The search covers 8 crystals that contain oxygen, looking for a refractive index of 2.406 with a tolerance of 0.050. Each candidate is calculated separately with PBE+D3(BJ)-ATM in the unnamed plane-wave code.

The table below lists the minimum direct gap of every candidate, taken from earlier calculations.

| candidate | minimum direct gap (eV) |
|---|---|
| ZrSnO3 (R3m) | 2.8 |
| GeO2 (rutile) | 1.4 |
| KSrCO3F (P-6m2) | 4.2 |
| SiO2 (P3_121) | 6.1 |
| As2O3 (P-3m1) | 1.7 |
| TiO2 (P4_2/mnm) | 1.9 |
| La2O3 (P-3m1) | 4.0 |
| Y2O3 (P-3m1) | 4.5 |

For crystals that contain oxygen, earlier results link a larger minimum direct gap with a lower refractive index in most cases, which indicates where to look next.

1. The first candidate is La2O3, with a refractive index of 2.190.
2. The next candidate, ZrSnO3, has a smaller minimum direct gap of 2.8 eV, chosen because the last result was too low. Its result is 2.416.

The search therefore ends here, with this crystal as the one sought.